This section finds the pressure that gives FeCoAgPb (F-43m) a maximum atomic spin moment of 2.877 μB. The tolerance is 0.006 μB. PBE calculations in FLEUR are used. Only the settings 0, 3, 6 and 12 GPa can be used.

First run: 0 GPa, giving 2.985 μB. The search started at an end of the range. That result is too high. The remaining settings all lie on one side. We run 3 GPa next and obtain 2.953 μB. From a straight line through the last two points, the target lies at about 10.1 GPa. The run at 12 GPa gives 2.874 μB. This value is within the tolerance of the target. The search took three runs in total.